Search over pressure for a target density of ZrTi5 (P-6m2)

To find the pressure giving ZrTi5 (P-6m2) a density of 5.59 g/cm³ (tolerance 0.04 g/cm³), a series of WC calculations was run in Quantum ESPRESSO. Settings other than 0, 5, 10 and 20 GPa cannot be run.

The first run, at 0 GPa, gives 5.17 g/cm³. Given that the present value is too low and that pressure raises the density, the appropriate next setting is 5 GPa. It gives 5.38 g/cm³.

A straight line through the last two runs reaches the target at about 10.0 GPa. The nearest available setting is 10 GPa, which gives 5.58 g/cm³. This is within the tolerance, and the search ends.